Searching among crystals of space group P2 that contain oxygen for a target formation energy

Which of the 10 crystals of space group P2 that contain oxygen reaches a formation energy of −2.3327 eV/atom, within 0.0500 eV/atom? The candidates are calculated in turn with SevenNet-0, using SevenNet.

The table below lists the mean nearest-neighbour distance of every candidate, taken from earlier calculations.

```
candidate    mean nearest-neighbour distance (Å)
SiGeSn2O8                                  1.868
HfSiSn2O8                                  1.918
TaNbIn2O8                                  1.981
GeCO4                                      1.488
TiSiO4                                     1.700
SnSiO4                                     1.718
Zr2HfSi3O12                                1.725
LuScTaNbO8                                 1.978
LuScNb2O8                                  1.977
SiGeSnO6                                   1.700
```

Since earlier results for crystals of space group P2 that contain oxygen show that a larger mean nearest-neighbour distance mostly comes with a lower formation energy, the candidates are chosen with this in mind.

The first candidate is SiGeSn2O8, and its formation energy comes out as −1.8644 eV/atom.

This is too high, so a crystal with a larger mean nearest-neighbour distance is chosen next: TaNbIn2O8, with a mean nearest-neighbour distance of 1.981 Å. It gives −2.3020 eV/atom.

This crystal is therefore the one that was sought, and the search ends here.